### Matching a required density within a set of crystals that contain chlorine

The search covers 16 crystals that contain chlorine and stops at one whose density is 4.89 g/cm³, within 0.20 g/cm³. Calculations use PET-OMAD-S in UPET, one candidate per run. The known mean atomic mass of the candidates is as follows.

| candidate | structure | mean atomic mass (u) |
|---|---|---|
| RbAg3Cl4 | Pm-3m | 68.9 |
| BeCdNCl | P3m1 | 42.7 |
| Cs2Cu2Br3Cl3 | Fmm2 | 73.9 |
| K5PS4Cl2 | Amm2 | 35.5 |
| Na3As2PCl2 | Fmm2 | 40.1 |
| Cs2TiCl6 | Fm-3m | 58.5 |
| PbBrCl | P4/nmm | 107.5 |
| AuCl | I4_1/amd | 116.2 |
| Tl2BrCl | Imma | 131.0 |
| Sr2Zr2P3Cl3 | Amm2 | 55.7 |
| Hg2P3Cl | C2/c | 88.3 |
| Rb2WCl6 | Fm-3m | 63.1 |
| K6ICl5 | Cmmm | 44.9 |
| Li4NCl | R-3m | 12.9 |
| Ca5Br8Cl2 | P4/n | 60.7 |
| Li5BrCl4 | Immm | 25.6 |

The choice of candidate follows a trend from earlier results for crystals that contain chlorine: where the mean atomic mass is higher, the density is mostly higher as well.

First calculated is PbBrCl. Its density comes out as 6.24 g/cm³.

Since the value is above the target, a crystal with a lower mean atomic mass is chosen next. This is Hg2P3Cl, at 88.3 u, and it gives 6.81 g/cm³.

For Hg2P3Cl, the result moved the wrong way. The mean atomic mass is therefore not the only factor, and the search continues. To lower the result, the search moves to a lower mean atomic mass, choosing Sr2Zr2P3Cl3 (55.7 u). Its result is 3.89 g/cm³.

A straight line through the last two results puts the target at a mean atomic mass of about 66.9 u. Of the remaining candidates, RbAg3Cl4 comes nearest, at 68.9 u, and gives 4.87 g/cm³.

With this value inside the tolerance, the crystal is the one sought, and the workflow finishes after four runs.